The question is at which pressure the maximum zone-centre phonon frequency without LO shift of InP (zinc blende) reaches 307 cm⁻¹, within 2 cm⁻¹. Calculations with PBEsol in VASP 6.6.1 answer it. Calculations are available only at 0, 2, 4 and 6 GPa, so the answer must be chosen from these settings.

A first calculation at 0 GPa yields 295 cm⁻¹.

The value from the first run, made at a limiting setting, falls below the target. The search therefore continues on the only side left, where 2 GPa gives 306 cm⁻¹. This agrees with the target of 307 cm⁻¹ within the tolerance, so the search ends after two runs.